Which of 10 crystals of space group R3m has an isotopically pure lattice thermal conductivity at 300 K of 4 W/(m K), within 1 W/(m K)? The isotopically pure lattice thermal conductivity at 300 K is calculated with PET-OMAD-S in UPET 0.3.1, one candidate at a time.

Each candidate's mean atomic mass is known beforehand and shown in the table below.

```
candidate    mean atomic mass (u)
GaN                          41.9
In5Sb4As                    113.6
GeTe                        100.1
Al5Sb4As                     69.7
Mg2ZnCd2Te5                  97.7
AlGa2In2P5                   55.1
YSc3InN5                     40.9
Cd5Te2Se3                   105.4
AlGa3InAs5                   72.6
Ga5Sb4As                     91.1
```

In earlier results for crystals of space group R3m, crystals with a higher mean atomic mass mostly show a lower isotopically pure lattice thermal conductivity at 300 K, and the candidates are chosen accordingly.

AlGa2In2P5 is the first candidate. Its isotopically pure lattice thermal conductivity at 300 K is 27 W/(m K).

Al5Sb4As follows, as its mean atomic mass of 69.7 u is higher and the last result was too high. The result is 26 W/(m K).

Since the result is too high, AlGa3InAs5 is chosen for its higher mean atomic mass (72.6 u). It gives 15 W/(m K).

Too high. Next comes Mg2ZnCd2Te5, whose mean atomic mass is higher at 97.7 u, and it gives 4 W/(m K).

The search is complete, since this crystal's result is within the tolerance.